This search looks for the shear strain between [110] and [001] that brings the mean nearest-neighbour distance of GaSb (zinc blende) to 2.641 Å, to within 0.001 Å, using revTPSS in VASP 6.6.1. Because runs can only be performed at 0, +2.25, +4.5 and +6.75 %, the question comes down to choosing among these settings.

The first run, at 0 %, gives 2.651 Å. The search began at the edge of the range, where the result turned out too high. That narrowed the options to settings on one side only, and the following run, with +4.5 %, gives 2.631 Å.

A linear estimate from the last two runs points to roughly +2.2 %, so the next run uses the nearest available setting, +2.25 %, and yields 2.641 Å. With that, the target of 2.641 Å is met within the tolerance, and three runs turned out to be enough.